# Which biaxial strain in the (001) plane gives RbCdSb (P4/nmm) the wanted volume per atom

I search for the biaxial strain in the (001) plane at which the volume per atom of RbCdSb (P4/nmm) comes to 35.56 Å³, accepting a deviation of 0.07 Å³. Each run is an r2SCAN calculation in VASP. For the calculations, I am limited to -1.2, 0, +1.2 and +2.4 %.

At +1.2 % I obtain 35.05 Å³.

+2.4 % is the next setting I try, because the value is too low and stretching a crystal usually gives it more volume. It yields 35.52 Å³. That is close enough to the target of 35.56 Å³, and I stop.